In this example, the share of Ni replaced by Co is sought at which the formation energy of Al4Ni3Pt (P4/mmm) reaches -0.7517 eV/atom, within 0.0010 eV/atom. The question is answered by calculations with SevenNet-l3i5 in SevenNet. It should be kept in mind that runs are possible at 0, 33.3, 66.7 and 100 % and at no other settings.

The first run is made at 33.3 %, and a value of -0.7439 eV/atom is obtained. This value is too high. From a single run it cannot be told in which direction to go, so a second run is made at 0 %. It gives -0.7520 eV/atom. The result is close enough to the target, -0.7517 eV/atom, and no further runs are needed. In total, two runs were made. When the results of the runs are interpolated, a setting of about 1.2 % is found for exactly -0.7517 eV/atom.